# Pressure as a control parameter for the minimum direct gap of AlP (zinc blende)

We want to find the pressure at which AlP (zinc blende) has a minimum direct gap of 4.324 eV, to within 0.020 eV. The calculations are done with HSE06@PBE in GPAW 26.7.0. The calculations used structures that had first been relaxed with PBEsol. The runs can only be carried out at the following settings: 0, 1.5, 3 and 6 GPa.

We begin with 0 GPa, which yields 4.165 eV. Because the opening run was made at an extreme setting and already gave a value that is too low, the search can only move in one direction. We continue with 3 GPa, which yields 4.468 eV. A straight line through the last two runs reaches the target at about 1.6 GPa. The nearest available setting is 1.5 GPa, which gives 4.321 eV. This lies within the tolerance around the target of 4.324 eV, so the search ends after three runs.